Which of these 11 crystals that contain selenium has a minimum direct gap of 1.55 eV, within 0.09 eV? I calculated the minimum direct gap one candidate at a time with LDA in Quantum ESPRESSO 7.5. Structures: relaxed earlier with HSE06+D3, then used as they were.

The candidates, with their mean atomic mass, which is known already:

```
candidate	structure	mean atomic mass (u)
Bi2Te2Se	R-3m	150
P2Te2Se	R-3m	79
HfSe2	CdI2 type	112
Mo2SeS3	Pm	61
InSe	R3m	97
AlIn2Se3	P1	82
Se2C	Pnma	57
As2Te2Se	R-3m	97
Ga2SeS	Cm	63
Sb2TeSe2	R3m	106
H4SeCN2	P2_12_12	15
```

Past results on crystals that contain selenium point one way. A higher mean atomic mass usually comes with a smaller minimum direct gap, and that helps decide what to try. InSe goes first and comes out at 0.22 eV. Too low. Going to a lower mean atomic mass, I picked Se2C (57 u), which gives 2.47 eV. A straight line through the last two results puts the target at a mean atomic mass of about 73 u. Among the remaining candidates, P2Te2Se comes nearest, at 79 u. It gives 0.44 eV. The last two results, joined by a straight line, point to a mean atomic mass of about 67 u. Among the candidates left, Ga2SeS is nearest, with 63 u, and gives 1.59 eV. That matches the target of 1.55 eV, and the search is done after four runs.